Control of the electron affinity of AgCl (rock salt) by way of the thickness of a film with (001) faces

For AgCl (rock salt), the electron affinity is to be brought to 5.039 eV, within 0.007 eV, by varying the thickness of a film with (001) faces. Calculations with LDA in GPAW 26.7.0 supply the values. The structures used here are those obtained by relaxation with r2SCAN. Only the settings 5.5, 11.1, 16.6 and 22.2 Å can be computed.

The search begins at 5.5 Å, which gives 4.921 eV.

A value too low at the extreme setting leaves settings on one side only. Of these, 16.6 Å comes next. Its result is 5.035 eV.

The search ends here, after two runs. The result is within the tolerance.